Calculations with PBE+D3(BJ) in GPAW 26.7.0 tell us at which strain along [1-100] under uniaxial stress the mean nearest-neighbour distance of Al4TeSeS2 (P3m1) equals 2.4415 Å within 0.0004 Å. Only the settings -1.5, -0.75, 0, +0.75 and +1.5 % are available for a run, and the search stays within them.

The search begins at 0 %, which gives 2.4394 Å.

So far the value is too low. We know that stretching a crystal usually moves its atoms apart. This points to +1.5 % as the next setting, and it yields 2.4416 Å. With 2.4416 Å at +1.5 %, the result lies close enough to 2.4415 Å, and the search ends after two runs.